## Searching point defects in crystals that contain germanium for a given defect formation energy

The candidates are 13 point defects in crystals that contain germanium. The goal is a defect formation energy of -2.29 eV, within 0.20 eV. Each candidate is calculated separately with PBE in CP2K. Each candidate has a maximum shift of a host atom from earlier calculations. These values are collected in the following table.

| candidate | crystal structure | defect | max. shift of a host atom (Å) |
|---|---|---|---|
| Ge11Pb | P3m1 | Ge vacancy (site 3 of 11), cell of 47 atoms | 2.385 |
| PdIrGe | P4/nmm | Pd vacancy, cell of 23 atoms | 0.233 |
| SiGe2 | C2/m | Ge vacancy (site 3 of 4), cell of 35 atoms | 2.221 |
| ZrHfGe2O8 | I-4m2 | Zr-on-Ge antisite (site 2 of 2), cell of 36 atoms | 0.153 |
| GeSn3O8 | P2/m | Ge-on-Sn antisite (site 1 of 2), cell of 24 atoms | 0.126 |
| Cs4TiGeCl12 | R-3m | O interstitial, cell of 37 atoms | 1.086 |
| Si5Ge2SnC4 | Cm | Si-on-C antisite (site 2 of 4), cell of 24 atoms | 0.976 |
| Si3Ge | P3m1 | Si vacancy (next to 3 Ge and 1 Si), −1.5% biaxial strain in the (0001) plane, cell of 35 atoms | 0.281 |
| Si2Ge3Sn | P3m1 | Ge vacancy (next to 4 Si), cell of 23 atoms | 2.089 |
| SiGeO4 | C222_1 | Si vacancy, cell of 23 atoms | 0.528 |
| SiGe5N8 | Pm | Si-on-Ge antisite (site 4 of 5), cell of 28 atoms | 0.102 |
| Si7Ge | P-43m | Si vacancy (next to 1 Ge and 3 Si), cell of 31 atoms | 0.296 |
| Si5Ge4Sn | Imm2 | Si-on-Sn antisite, cell of 50 atoms | 0.192 |

For point defects in crystals that contain germanium, earlier results show a trend. Where the maximum shift of a host atom is larger, the defect formation energy is mostly higher. The choice of candidates follows this trend.

Candidate one is the Si-on-Sn antisite in Si5Ge4Sn. It yields -0.42 eV. The target is lower than this result. The next choice is the Si-on-Ge antisite in SiGe5N8, whose maximum shift of a host atom is smaller, at 0.102 Å. It gives -2.43 eV. This is the crystal the search was looking for. It was found after two runs.